# Screening crystals of space group P1 by mean nearest-neighbour distance

The question is which of these 15 crystals of space group P1 has a mean nearest-neighbour distance of 2.3862 Å, within 0.0300 Å. The mean nearest-neighbour distance is calculated with PBEsol in VASP, one candidate at a time.

Here is the mean atomic mass for all candidates, which was known beforehand.

| candidate | mean atomic mass (u) |
|---|---|
| K4Zn3CdO6 | 40.1 |
| Ge2Sb2Te5 | 114.1 |
| SiGe3N4O2 | 33.4 |
| Ga2TeSe2 | 85.0 |
| Sc2Al2GaInN6 | 34.4 |
| TeSe | 103.3 |
| Ga6In2SbAsP6 | 64.4 |
| AlIn3AsP3 | 67.4 |
| ZnHg4Te5 | 150.6 |
| HfSnSe2S2 | 86.5 |
| Ta3NbV2N3 | 86.6 |
| Si3Sn5 | 84.7 |
| AlGa4InAs3P3 | 61.5 |
| Mg4SiGe2SnN8 | 31.3 |
| Na3LiVInO6 | 28.1 |

For crystals of space group P1, earlier results link a higher mean atomic mass to a larger mean nearest-neighbour distance in most cases. This is used to pick the next candidate.

The first candidate is SiGe3N4O2, with a mean nearest-neighbour distance of 1.7347 Å.

The result is below the target, so I moved to a crystal with a higher mean atomic mass, namely TeSe at 103.3 u. It gives 2.6201 Å.

The straight line through the two most recent results crosses the target at a mean atomic mass of about 84.8 u. Si3Sn5, at 84.7 u, is the closest candidate left and gives 2.5526 Å.

A linear estimate from the last two points places the target near a mean atomic mass of 38.8 u. The nearest candidate left is K4Zn3CdO6 (40.1 u), which gives 2.1581 Å.

Too low. The next candidate is Ga6In2SbAsP6, whose mean atomic mass is higher at 64.4 u, and it gives 2.3938 Å.

With this result inside the tolerance, the search is complete after five runs.